The aim is to find which of 8 crystals that contain oxygen has a density of states near the Fermi level of 0.37 states/eV per atom, within 0.02 states/eV per atom. The density of states near the Fermi level is calculated for one candidate at a time with PBE+D3(BJ) in Quantum ESPRESSO. All structures used here had first been relaxed with PBEsol. The following table gives the known mean atomic mass of each candidate.

```
candidate           mean atomic mass (u)
Ba2CdHgO4 (P4/mmm)                 81.46
Li4MgPbO4 (C2/m)                   32.33
Au2GeCO (Amm2)                     98.92
ZnCuO2 (P3m1)                      40.23
MgCuO2 (R-3m)                      29.96
Bi2TeO2 (I4/mmm)                  115.51
AuO2 (I4_1/amd)                    76.32
AlInCO (P3m1)                      42.45
```

For crystals that contain oxygen, earlier results show that a higher mean atomic mass mostly goes with a lower density of states near the Fermi level, and the choice of candidates followed this trend.

We start with Bi2TeO2, which gives a density of states near the Fermi level of 0.04 states/eV per atom. This is too low, so a crystal with a lower mean atomic mass is next: AuO2, whose mean atomic mass is 76.32 u. It gives 0.37 states/eV per atom. The search stopped here, since this crystal gives the required value within the tolerance.